This search looks among 15 crystals of 5 elements for one whose effective electron mass equals 0.58 mₑ, within 0.02 mₑ. Candidates are calculated one after the other with PBEsol in the unnamed plane-wave code. The table below lists the band gap of each candidate, taken from earlier calculations.

| candidate | band gap (eV) |
|---|---|
| Al2GaInS5O (P1) | 1.285 |
| YAlGaInO6 (R3) | 2.798 |
| MgScGaSnN4 (Pm) | 1.226 |
| HfSiGe4Sn2O16 (P1) | 3.035 |
| CdAgAuSiS4 (I-4) | 0.556 |
| Zn4AsPH2O10 (P1) | 2.805 |
| Cu2HgSiSe2S2 (Fmm2) | 0.345 |
| Si3GeP4SeO (P1) | 0.701 |
| Al4Ga2Sb3AsP2 (Pm) | 0.324 |
| Ba4ZrHfPb2O12 (I4/mmm) | 0.554 |
| AlAgSiTe3Se (P1) | 1.203 |
| BiSbAsPO8 (Pm) | 3.288 |
| BaSrZrTiO6 (F-43m) | 2.415 |
| BaSr3Zr2Sn2O12 (I4mm) | 2.625 |
| GaCd2AgSe3S (Cm) | 0.463 |

Earlier results for crystals of 5 elements show that those with a larger band gap mostly have a larger effective electron mass. The next candidate is chosen with this in mind.

The first candidate is Al2GaInS5O, with a calculated effective electron mass of 0.20 mₑ. The result is below the target. The search therefore moves to a crystal with a larger band gap, HfSiGe4Sn2O16 (3.035 eV), which gives 0.58 mₑ. That meets the target of 0.58 mₑ within the tolerance, and the search stops after two runs.